NaSbF6 (Fm-3m): pressure needed for a given density

Target: density of 2.994 g/cm³ for NaSbF6 (Fm-3m), within 0.020 g/cm³. Setting to vary: pressure. Calculations with r2SCAN in GPAW. Settings are limited to 0, 1.5, 3 and 6 GPa. Other values cannot be run.

Initial setting 6 GPa. Got 3.433 g/cm³.

The result is too high. From physics, pressure raises the density. So the search goes to 1.5 GPa. It gives 3.136 g/cm³.

A line through the last two points hits the target near -0.7 GPa. Closest option is 0 GPa. Got 2.981 g/cm³.

Close enough to 2.994 g/cm³. Search done after three runs.

Here are the runs in the order they were done.

| pressure (GPa) | density (g/cm³) |
|---|---|
| 6 | 3.433 |
| 1.5 | 3.136 |
| 0 | 2.981 |